The aim is to find the biaxial strain in the (10-10) plane at which ZnCd5Se3S3 (P3m1) attains a mean nearest-neighbour distance of 2.556 Å, to within 0.001 Å. Calculations with MACE-MPA-0 in MACE provide the answer. Only the settings -2.25, -1.5, -0.75 and 0 % enter the calculations, so the answer must come from among them.

The search starts at −0.75 %, where the result is 2.563 Å.

The current result is too high, and stretching a crystal usually moves its atoms apart. The next run therefore uses −2.25 % and yields 2.549 Å.

From the last two runs, a linear estimate gives about −1.50 %. The nearest setting we can use is −1.5 %, which yields 2.556 Å.

The value now falls within the tolerance, which ends the search after three runs.